**Matching a chosen surface energy within a set of films that contain strontium**

Goal of this workflow: among 11 films that contain strontium, find one whose surface energy is within 0.02 J/m² of 0.75 J/m². The candidates are calculated one at a time in SIESTA at the PBE level. For reference, the candidates and their mean nearest-neighbour distances from earlier calculations are:

```
candidate	crystal structure	film	mean nearest-neighbour distance (Å)
Ba4Sr(100)	I4/m	16.2 Å	4.1005
SrCu2O3(100)	Cmmm	4.0 Å	1.9752
Sr2SO(11-20)	R-3m	7.8 Å	2.5106
Sr2N(11-20)	R-3m	5.8 Å	2.4036
SrF2(110)	fluorite	6.1 Å	2.4721
BaSrCuO3(010)	Imm2	4.0 Å	2.1217
SrNi2Ge2(100)	I4/mmm	12.4 Å	2.5224
Sr2HfO4(010)	Pbam	15.5 Å	2.2037
SrCl2(110)	fluorite	7.3 Å	2.9861
SrNi2As2(101)	I4/mmm	7.7 Å	2.4899
SrPd2As2(100)	I4/mmm	4.4 Å	2.6165
```

The search draws on a trend seen in earlier results for films that contain strontium: a larger mean nearest-neighbour distance mostly comes with a lower surface energy.

First up is SrCl2(110). The calculation gives a surface energy of 0.33 J/m². We need to go up, so we try SrCu2O3(100), whose mean nearest-neighbour distance of 1.9752 Å is smaller. The calculation gives 0.94 J/m². Drawing a straight line through the two latest results, we expect the target near a mean nearest-neighbour distance of 2.2901 Å. The closest remaining candidate is Sr2HfO4(010) (2.2037 Å), which gives 1.20 J/m². For Sr2HfO4(010), the value went the wrong way despite the rule of thumb. The mean nearest-neighbour distance does not tell the whole story. We need to come down, so we try SrPd2As2(100), whose mean nearest-neighbour distance of 2.6165 Å is larger. The calculation gives 0.75 J/m². That matches 0.75 J/m² within the tolerance, so this crystal is the one, found after four runs.